So, for Ti6Si2B (P-62m): which biaxial strain in the (0001) plane brings its mean nearest-neighbour distance to 2.5228 Å, to within 0.0010 Å? We'll work it out with PBE, using Quantum ESPRESSO 7.5. Keep in mind that the choices are 0, +1, +2 and +3 %. We can't do a run at any other setting.

We start at 0 % and get 2.5028 Å.

The value so far is too low, and we know that stretching a crystal usually moves its atoms apart. That points us to +1 %, which gives 2.5110 Å.

A linear estimate based on the last two runs says about +2.4 %. The nearest setting we have is +2 %, giving 2.5172 Å.

If you draw a straight line through the last two points, it reaches the target near +2.9 %. So we go to +3 %, the closest available, and get 2.5229 Å.

So we're within the tolerance, and that ends the search.